The question is which strain along a shortest lattice vector under uniaxial stress brings the ionisation energy of MnNiP2S6 (single layer) to 5.268 eV, within 0.006 eV. Each run uses PBE in GPAW. The search is limited to runs at -2, -1, 0, +1 and +2 %.

At -1 %, the result is 5.241 eV. That is too low, and one run does not show which way to go. A second run at -2 % gives 5.209 eV. A straight line through the last two runs reaches the target at about -0.2 %. The nearest available setting, 0 %, gives 5.270 eV. That is close enough to 5.268 eV, within tolerance, so no further run is made.